# Screening crystals of four elements for a target electronic permittivity

Among 15 crystals of four elements, I look for one with an electronic permittivity of 7.972, within 0.200, calculating one candidate at a time with PBEsol in VASP.

Here is the band gap for each candidate, as known from earlier calculations.

```json
[
  {"candidate": "Sr2LaNbO6 (Fm-3m)", "band gap (eV)": 3.083},
  {"candidate": "ZrTiSn2O6 (I4mm)", "band gap (eV)": 1.423},
  {"candidate": "ZrTiSn2O6 (R3m)", "band gap (eV)": 2.025},
  {"candidate": "K2LaAgCl6 (Fm-3m)", "band gap (eV)": 3.103},
  {"candidate": "LiTlGeF6 (F-43m)", "band gap (eV)": 4.351},
  {"candidate": "LiZnAlF6 (P312)", "band gap (eV)": 5.637},
  {"candidate": "Y2AlGaO6 (R-3)", "band gap (eV)": 4.957},
  {"candidate": "YScIn2N4 (P2/m)", "band gap (eV)": 1.778},
  {"candidate": "Zn2GaIn3O8 (R-3m)", "band gap (eV)": 1.371},
  {"candidate": "NbIn2SbO8 (Cm)", "band gap (eV)": 1.828},
  {"candidate": "HfTi2GeO8 (P2)", "band gap (eV)": 2.805},
  {"candidate": "CsLiNb2O6 (P4/mmm)", "band gap (eV)": 1.394},
  {"candidate": "SiGe2SnO8 (Pm)", "band gap (eV)": 1.728},
  {"candidate": "KNaGeF6 (F-43m)", "band gap (eV)": 5.952},
  {"candidate": "ScAlGa2N4 (P2/m)", "band gap (eV)": 1.286}
]
```

For crystals of four elements, earlier results show the electronic permittivity mostly falling as the band gap rises. I use this to pick the next candidate.

For HfTi2GeO8, the first candidate, the electronic permittivity comes out at 5.303.

The value is too low. Next is Zn2GaIn3O8, with a smaller band gap of 1.371 eV, and it gives 4.661.

The value for Zn2GaIn3O8 moves away from the target, which shows that the band gap is not the whole story. Since the result lies below the target, I pick ScAlGa2N4, whose band gap is smaller at 1.286 eV. It gives 7.908.

This meets the target 7.972 within the tolerance, and the search ends with this crystal.